# Searching among crystals that contain oxygen for a chosen Young's modulus

We look for a crystal with a Young's modulus of 193.8 GPa, within 7.0 GPa, among 8 crystals that contain oxygen. Each candidate is calculated separately with rSCAN, using VASP.

Earlier calculations provide the volume per atom for every candidate. These values are collected in the following table.

| candidate | structure | volume per atom (Å³) |
|---|---|---|
| GeO2 | rutile | 9.4 |
| CdO | rock salt | 13.1 |
| MgO | rock salt | 9.2 |
| BaO | rock salt | 21.2 |
| HfPbO3 | cubic perovskite | 13.9 |
| CaO | rock salt | 13.8 |
| MgCdO2 | P4/mmm | 11.6 |
| SnO2 | rutile | 12.0 |

Among crystals that contain oxygen, a larger volume per atom has mostly gone together with a lower Young's modulus in earlier results, and the search uses this as a guide.

We begin with CdO, for which the calculation gives 144.1 GPa. The result lies below the target, so the next choice is MgCdO2, with a smaller volume per atom of 11.6 Å³. This gives 197.4 GPa. That value is close enough to the target of 193.8 GPa, so this crystal is the one sought.